## Tuning the change in volume per atom of NaYBi6 (P4/mmm) by pressure

At what pressure does NaYBi6 (P4/mmm) have a change in volume per atom of -4.920 %, to within 0.300 %? I find out with calculations in VASP 6.6.1, using PBEsol. I can only run calculations at the following settings: 1.5, 3, 4.5 and 6 GPa.

At 1.5 GPa the result is -2.656 %. The first run used a setting at one end of the available range, and its result was too high. Only the settings on one side of it are left, so I run 4.5 GPa next. It gives -7.005 %.

From the last two runs, a straight line points to about 3.1 GPa. At 3 GPa, the nearest available setting, the result is -4.965 %. This meets the target of -4.920 % within the tolerance, so no further run is needed.